The question here is which of 14 crystals of space group Pmm2 that contain nitrogen has a density of 9.902 g/cm³, within 0.300 g/cm³, where the density is calculated with r2SCAN in VASP one candidate at a time.

The mean atomic mass is already known for every candidate and is listed below.

```
candidate  mean atomic mass (u)
AlInAsN                   57.68
AlGa3As3N                 59.37
NbWCN                     75.69
AlGa3P3N                  42.88
YAlIn2N4                  50.19
AlGaAsN                   46.41
Ta3NbN4                   86.47
Zr2HfAlN4                 55.49
YScAlInN4                 41.46
ZrTiTa2N4                 69.63
ZrHfMo2N4                 64.71
HfNb7C2N6                 58.56
Ti3Mo5N8                  45.96
AlGa3Sb3N                 76.93
```

For crystals of space group Pmm2 that contain nitrogen, earlier results suggest that the mean atomic mass and the density mostly rise together, so those with a higher mean atomic mass tend to have a higher density. This guides the choice.

The search begins with Zr2HfAlN4, at 8.275 g/cm³. Below target. A candidate with a higher mean atomic mass is taken: ZrHfMo2N4, mean atomic mass = 64.71 u, giving 9.898 g/cm³. That matches the target of 9.902 g/cm³ closely enough, and this crystal is the one the search was after.